On the pressure required for a chosen lattice parameter c in TiWN2 (R-3m)

At which pressure does the lattice parameter c of TiWN2 (R-3m) reach 14.9418 Å, within 0.0040 Å? Calculations with PBEsol in VASP are used to find out. Runs can be performed at 0, 1.5, 3 and 6 GPa and at no other settings.

At 3 GPa, the starting point, the result is 14.9804 Å. So far the result is too high. It is known that pressure usually shortens the lattice parameters. The search therefore moves to 6 GPa, which gives 14.9414 Å. With the target at 14.9418 Å, the result falls within the tolerance. The search therefore stops.